Which of 11 crystals that contain bismuth has a minimum direct gap of 1.2 eV, within 0.1 eV? Minimum direct gap is calculated for one candidate at a time with PBE+D3(BJ) in VASP. The table lists the formation energy of every candidate, taken from earlier calculations.

```
candidate      structure  formation energy (eV/atom)
InBi2SbTe3Se3         Cm                      -0.283
NbBiI8              C2/m                      -0.709
BiSbS2I2          Pmn2_1                      -0.591
LaBiSe2Cl2          P4mm                      -1.482
YBi2SbS6              Cm                      -0.864
LiBiBr4             C2/m                      -1.221
BiSb3S6               Cm                      -0.371
YBiI6                 R3                      -1.270
BiSbTe3             P2/m                      -0.175
Bi2Sb4Te7Se2          Cm                      -0.183
Bi2Sb2Te2SeS3         Pm                      -0.267
```

Earlier results for crystals that contain bismuth show that those with a higher formation energy mostly have a smaller minimum direct gap. This guides the choice of candidates.

Candidate 1: Bi2Sb4Te7Se2, result 0.1 eV.

The result falls short of the target. The next choice, NbBiI8, has a lower formation energy of -0.709 eV/atom and gives 0.4 eV.

Too low. Next candidate with a lower formation energy: YBiI6 (-1.270 eV/atom), result 2.9 eV.

Fitting a straight line to the last two points gives a formation energy of about -0.889 eV/atom. YBi2SbS6, at -0.864 eV/atom, is the nearest match left. It yields 1.2 eV.

The result matches 1.2 eV, so this crystal is the one sought. The search ends after four runs.